# Finding the pressure that gives CoRu3Si4 (Pm) the wanted volume per atom

We want to find the pressure at which CoRu3Si4 (Pm) has a volume per atom of 12.91 Å³, give or take 0.02 Å³. To find it, we run PET-OMat-S in UPET 0.3.1. We can only run the calculation at a fixed set of settings, namely 0, 2, 4 and 6 GPa.

So first we try 4 GPa. That gives 12.96 Å³.

The current value is too high. It is known that pressure lowers the volume per atom. Following that, the next setting is 6 GPa, with a result of 12.84 Å³. The search stops with no setting found. The two neighbours 4 GPa and 6 GPa bracket the target, 12.91 Å³, but both results are outside the tolerance. We report 4 GPa as the closest, at 12.96 Å³, and note that a straight line between the two results reaches the target at about 4.8 GPa.